Al5GaN6 (P31m): density against biaxial strain in the (11-20) plane

The question is what biaxial strain in the (11-20) plane brings the density of Al5GaN6 (P31m) to 3.804 g/cm³, give or take 0.010 g/cm³. It is settled by SevenNet-l3i5 calculations in SevenNet. Runs are possible only at -2, -1, 0, +1 and +2 %.

Starting at 0 %, the value comes out at 3.698 g/cm³. The value so far is too low. Since stretching a crystal usually lowers its density, the next setting is −2 %, on the side this points to. It gives 3.798 g/cm³. That meets the target of 3.804 g/cm³ within the tolerance, so no further runs are needed.